# Adjustment of biaxial strain in the (0001) plane to reach a set minimum direct gap for RbMgF3 (P6_3/mmc)

The question was at which biaxial strain in the (0001) plane the minimum direct gap of RbMgF3 (P6_3/mmc) would be 6.75 eV, with a tolerance of 0.02 eV. It was answered by runs with PBE in VASP. The geometries used here came from an earlier relaxation with PBEsol. At no setting other than -1.2, 0, +1.2 and +2.4 % was a run possible.

The first run, at 0 %, gave 7.02 eV.

With the result too high and no direction yet known, the next run was placed at +2.4 %. It gave 6.75 eV. This met the tolerance, and the search stopped after two runs.